## Matching a wanted longitudinal speed of sound within a set of crystals that contain silicon

This brief records a search among 14 crystals that contain silicon for a longitudinal speed of sound of 5.352 km/s (tolerance 0.200 km/s). Each candidate is calculated in turn with UPET at the PET-OMat-S level. Known values of mean atomic mass for the candidates are listed in the following table.

| candidate | structure | mean atomic mass (u) |
|---|---|---|
| Si9GeSn2 | Cm | 46.9 |
| Ni2Pd2SiGe | P4mm | 71.8 |
| TiNbSi2 | Immm | 49.2 |
| NiPd3SiGe3 | Pm | 78.0 |
| GaNi6Si2 | P-62m | 53.1 |
| NaPdSi2 | Cmcm | 46.4 |
| Si4SnC | Cm | 40.5 |
| VSi4C5 | R3m | 22.3 |
| Zr2NiRuSi2 | R-3m | 66.4 |
| Si6PbC7 | I-4m2 | 32.8 |
| ZrNi2PdSi4 | Pm | 53.4 |
| ZrSi5N8 | R-3m | 24.6 |
| Zr3CoNi4Si4 | Pm | 56.6 |
| Zn3SiGe2C3S3 | P31c | 41.8 |

For crystals that contain silicon, previous results indicate that the longitudinal speed of sound is mostly lower where the mean atomic mass is higher. The choice of candidates is guided accordingly.

ZrNi2PdSi4 is calculated first. Its longitudinal speed of sound is 5.772 km/s. Since the value exceeds the target, the next candidate has a higher mean atomic mass. This is Zr3CoNi4Si4 (56.6 u), which yields 6.136 km/s. Zr3CoNi4Si4 does not follow the expected trend: its result lies further from the target. This shows that mean atomic mass is not all that counts. The search continues. Being too high, the last result points to a higher mean atomic mass. Zr2NiRuSi2, with 66.4 u, is calculated next and gives 5.490 km/s. Since the value is sufficiently close to the target of 5.352 km/s, this is the crystal that was being looked for. The search required three runs.